The aim here is to find the strain along [001] under uniaxial stress at which TiRuPb2O6 (I4/m) has a transverse strain of 0.30 %, give or take 0.05 %, using calculations with PBEsol in VASP 6.6.1. The choice is limited, as the calculations can be carried out only at -1.6, -0.8, +0.8 and +1.6 %.

The first run, at −1.6 %, gives 0.54 %. So far the value is too high. Since a crystal that is stretched in one direction usually shrinks across it, the next setting to try is +0.8 %, which gives −0.26 %. If the last two results are joined by a straight line, the target lies at about −0.88 %. The nearest setting available, −0.8 %, gives 0.28 %. This falls within the tolerance of the target, and the search ends after three runs.